The task is to find, among 14 crystals of four elements, one with a formation energy of −1.171 eV/atom within 0.100 eV/atom. Candidates are calculated one by one with PBE in SIESTA.

Known values of the mean atomic mass for all candidates:

| candidate | structure | mean atomic mass (u) |
|---|---|---|
| AlIn2AsP2 | I-4m2 | 66 |
| MgZn4Cd3O8 | P3m1 | 47 |
| Mg5TeSe3S | Imm2 | 52 |
| KLaHf2O6 | P4/mmm | 63 |
| YCd4AsO4 | P4/mmm | 68 |
| NbFeSn2O6 | Amm2 | 48 |
| Y4Ti3NiO12 | P-1 | 37 |
| CaZr2PbO6 | Pmm2 | 53 |
| BaCdSeO | Pm | 86 |
| Zr2TiTaSi4 | Pmm2 | 65 |
| LuSc2AlO6 | R3 | 39 |
| Sr2RuS2O2 | I4/mmm | 53 |
| BaSnTeO2 | P4/mmm | 83 |
| Hf2Nb3CN4 | Immm | 70 |

The search is guided by a trend seen in earlier results for crystals of four elements: where the mean atomic mass is higher, the formation energy is mostly higher as well.

The calculation for LuSc2AlO6 comes first and yields −3.363 eV/atom.

To raise the result, a crystal with a higher mean atomic mass is taken: Hf2Nb3CN4 (70 u). Its result is −1.345 eV/atom.

Since the value lies below the target, BaSnTeO2 is chosen next for its higher mean atomic mass of 83 u. It yields −1.154 eV/atom.

The result lies within the tolerance, so this crystal is the one sought. The search took three runs.